Using PBE+D3(BJ) in SIESTA 5.4.2, we look for the strain along [11-20] under uniaxial stress at which GaInP2 (P3m1) has a minimum direct gap of 0.640 eV, give or take 0.010 eV. The settings we can compute are limited to 0, +1, +2 and +3 %.

We start at 0 %, which gives 0.713 eV. A first run at the outermost setting gave a value that was too high. The only way to go from there is toward the other end, so we tried +1 % next and got 0.641 eV. That is inside the tolerance for a target of 0.640 eV, so we stop after two runs.